Target: band gap of Zn2TeSe (P3m1) equal to 0.425 eV within 0.008 eV, varying shear strain between [11-20] and [1-100]. Method PBE, code VASP 6.6.1. The setting can only take the values 0, +1.5, +3 and +4.5 %.

The initial calculation at 0 % gives 0.443 eV. Too high at the extreme setting means the remaining settings are all on one side. The next run uses +1.5 % and returns 0.402 eV. Neither 0 % nor +1.5 % gets within the tolerance, although the two are neighbours and their results enclose 0.425 eV. Closest: 0 % (0.443 eV). If the value varied linearly between them, the target would be reached at about +0.7 %.